We seek the strain along [0001] under uniaxial stress at which the product of resistivity and mean free path of ReB2 (P6_3/mmc) equals 10.78 ×10⁻¹⁶ Ω m² to within 0.01 ×10⁻¹⁶ Ω m². The calculations use PBEsol as implemented in the unnamed plane-wave code. Runs are limited to -1, -0.5, 0, +0.5 and +1 %, and no intermediate settings are available.

At 0 %, the starting point, the result is 10.84 ×10⁻¹⁶ Ω m².

The value exceeds the target. Since one run alone does not indicate the direction, we try +0.5 % next and obtain 10.78 ×10⁻¹⁶ Ω m². The deviation from the target is now within the tolerance. In all, two runs were made.